This search varies the biaxial strain in the (100) plane for Ag2GeS3 (Cmc2_1). The target density is 4.61 g/cm³, within 0.01 g/cm³. Each run is a calculation with HSE06 in VASP. Only the settings 0, +0.8, +1.6 and +2.4 % can be computed.

First run at 0 %. Result: 4.71 g/cm³.

The value is too high. We know that stretching a crystal usually lowers its density. So we move to +0.8 %. The result is 4.67 g/cm³.

Right direction, too short a step. Next run further on, at +1.6 %: 4.64 g/cm³.

From the last two runs, a straight line puts the target at about +2.40 %. At +2.4 %, the closest setting, the run gives 4.61 g/cm³.

This matches 4.61 g/cm³ within the tolerance. The search stops after four runs.